### Dependence of the mean nearest-neighbour distance of MgZnO2 (P3m1) on biaxial strain in the (0001) plane

At which biaxial strain in the (0001) plane does the mean nearest-neighbour distance of MgZnO2 (P3m1) come to 1.9982 Å, within 0.0009 Å? This is determined from PBE+D3(BJ) calculations carried out in GPAW. Only the settings 0, +0.8, +1.6 and +2.4 % are accessible to the calculations.

The initial run is made at 0 % and yields 1.9802 Å. The current value is too low. It is known that stretching a crystal usually moves its atoms apart. The search therefore moves to +0.8 %, which yields 1.9863 Å.

The straight line through the two most recent results meets the target at roughly +2.36 %. At +2.4 %, the nearest setting that can be used, the calculation gives 1.9978 Å. The target, 1.9982 Å, is thus reached within the tolerance after three runs.

A complete record of the runs described above, in the order in which they were made, is given in the following table.

| strain (%) | mean nearest-neighbour distance (Å) |
|---|---|
| 0 | 1.9802 |
| 0.8 | 1.9863 |
| 2.4 | 1.9978 |